Finding the pressure that gives SiO2 (Pa-3) a target lattice parameter a

Which pressure brings the lattice parameter a of SiO2 (Pa-3) to 4.387 Å, within 0.001 Å? The answer is sought with BKS in LAMMPS. Calculations are available only at the following settings: 0, 1.5, 3 and 6 GPa.

At 0 GPa, the result is 4.406 Å. So far the result is too high. It is known that pressure usually shortens the lattice parameters. The search therefore continues with 3 GPa and obtains 4.397 Å. Drawing a straight line through the last two results puts the target near 6.3 GPa. At the nearest setting, 6 GPa, the result is 4.388 Å. The result is close enough to the target of 4.387 Å, and the search stops here.

The runs described above are gathered here, with the earliest first.

| pressure (GPa) | a (Å) |
|---|---|
| 0 | 4.406 |
| 3 | 4.397 |
| 6 | 4.388 |